Which of 9 point defects in crystals that contain silicon has a substitution energy of 2.69 eV, within 0.08 eV? We calculate the substitution energy with PBEsol in VASP 6.6.1, one candidate at a time. We already know the change in volume per atom of every candidate from earlier calculations. Here they are.

| candidate | crystal structure | defect | change in volume (%) |
|---|---|---|---|
| CaSi | Cmcm | Ga-doped, cell of 32 atoms | 0.73 |
| FeCo2Si | Heusler | V-doped, cell of 32 atoms | 0.50 |
| NiSiAs | half-Heusler | Ga-doped, cell of 24 atoms | 0.32 |
| TaSi3C4 | P3m1 | V-doped, cell of 32 atoms | 0.58 |
| Si3GeSnC3 | P3m1 | Ga-doped, cell of 32 atoms | -0.44 |
| CoSi2 | I4/mmm | Ni-doped, −0.8% biaxial strain in the (001) plane, cell of 24 atoms | -0.14 |
| YNbSi2O8 | I-4 | F-doped, cell of 24 atoms | 2.49 |
| Si3Sn2C5 | R3m | Ga-doped, cell of 30 atoms | 1.00 |
| Si3N4 | P31c | Ce-doped, cell of 28 atoms | 4.90 |

Earlier results for point defects in crystals that contain silicon give a useful rule. A larger change in volume per atom mostly comes with a higher substitution energy. So the change in volume per atom guides the choice.

1. First candidate: Ga-doped Si3GeSnC3. Result: -0.37 eV.
2. Since the result is too low, we choose a crystal with a larger change in volume per atom. This is Ce-doped Si3N4, at 4.90 %. Its result is 2.74 eV.

This crystal meets the target of 2.69 eV. The search ends after two runs.